Among 8 films with (110) faces I want to find one with a maximum atomic spin moment of 3.026 μB, within 0.090 μB. The maximum atomic spin moment is computed with revPBE in FLEUR MaX-R8.1 for one candidate after another. The geometries used here come from an earlier relaxation with PBEsol, which is a different method. From earlier calculations I already know the density of states near the Fermi level of each candidate:

```
candidate         crystal structure                     film  DOS within 0.2 eV of the Fermi level (states/eV per atom)
Al2FeNi3(110)                     –  12 Å, Fe at the surface                                                       0.63
FeCo2Ge(110)                Heusler                    8.0 Å                                                       0.53
NiRh4(110)                        –  13 Å, Ni at the surface                                                       1.53
GaFe3(110)                        –   8 Å, Fe at the surface                                                       0.91
Fe2CoPd(110)                 P4/mmm                    7.6 Å                                                       0.87
Co(110)                         fcc                    8.6 Å                                                       1.09
Ti6Zn2HgSn3(110)                  –   7 Å, Zn at the surface                                                       0.86
Ga2Fe3Ru3(110)                    –   8 Å, Ru at the surface                                                       0.96
```

Within films with (110) faces, earlier results point to a trend: the density of states near the Fermi level and the maximum atomic spin moment mostly move in opposite directions. I choose the next candidate with this in mind.

To begin, I calculate Ga2Fe3Ru3(110) and obtain a maximum atomic spin moment of 2.318 μB. The result is too low. The next candidate should have a lower density of states near the Fermi level, so I take Al2FeNi3(110), with 0.63 states/eV per atom, and obtain 3.024 μB. That meets the target 3.026 μB within the tolerance, so the search ends with this crystal.